Here the question is which of 15 crystals of space group P3m1 reaches a density of states near the Fermi level of 1.046 states/eV per atom, within 0.010 states/eV per atom. We answer it by calculating one candidate after another with LDA (VWN) in FLEUR MaX-R8.1. A prior relaxation with rev-vdW-DF2 supplies the crystal structures for these calculations. We already know the mean atomic mass of every candidate and list it below.

| candidate | mean atomic mass (u) |
|---|---|
| Ge2SeS3 | 53.40 |
| ZrTeSe | 99.27 |
| HfC | 95.25 |
| Si3GeSnC3 | 38.95 |
| CuGeSb2S5 | 60.00 |
| ReWTe2Se2 | 130.53 |
| PtMoTeSe3 | 109.26 |
| VGe2SbTe5 | 106.22 |
| ZrCuGe2O5 | 42.22 |
| TaWTe2Se2 | 129.66 |
| GaInBiCl | 107.24 |
| TiWSe2S2 | 75.63 |
| Si2Ge2SnC | 55.36 |
| Re2Te3Se | 139.03 |
| TaMoTe2SeS | 107.19 |

The choice follows a trend from earlier results for crystals of space group P3m1: those with a higher mean atomic mass mostly have a higher density of states near the Fermi level.

For the first candidate, HfC, the calculation gives 0.343 states/eV per atom. That is too low, so the next candidate has a higher mean atomic mass: Re2Te3Se, at 139.03 u. It gives 1.046 states/eV per atom. The search therefore ends with this crystal, after two runs.